Crystals of space group P3m1 that contain sulfur screened for a given band gap

The question was which of 12 crystals of space group P3m1 that contain sulfur would give a band gap of 1.689 eV, with a tolerance of 0.070 eV. Candidates were calculated one after the other with rSCAN in VASP. All structures used here had first been relaxed with PBEsol. The table below gives the mean atomic mass of every candidate, which was known beforehand.

| candidate | mean atomic mass (u) |
|---|---|
| Zn2Cd4Se3S3 | 76 |
| Cd3HgTe2S2 | 107 |
| Zn3HgTe2S2 | 90 |
| Cd4Hg2Se3S3 | 99 |
| ZnCd2S3 | 64 |
| Mg2Cd4Se3S3 | 69 |
| Cd4Pb2Se3S3 | 100 |
| Cd2HgSeS2 | 95 |
| Zn2TeS | 73 |
| CuBiS2 | 84 |
| ZnHgTeS | 106 |
| MgZnSeS | 50 |

Previous results for crystals of space group P3m1 that contain sulfur pointed to a smaller band gap in those with a higher mean atomic mass, and this served as the guide for the search. First, Cd3HgTe2S2 was calculated, giving a band gap of 0.000 eV. That was too low, so a crystal with a lower mean atomic mass came next: Mg2Cd4Se3S3, whose mean atomic mass was 69 u. It gave 1.660 eV. This crystal met the requirement, and no further candidates were checked.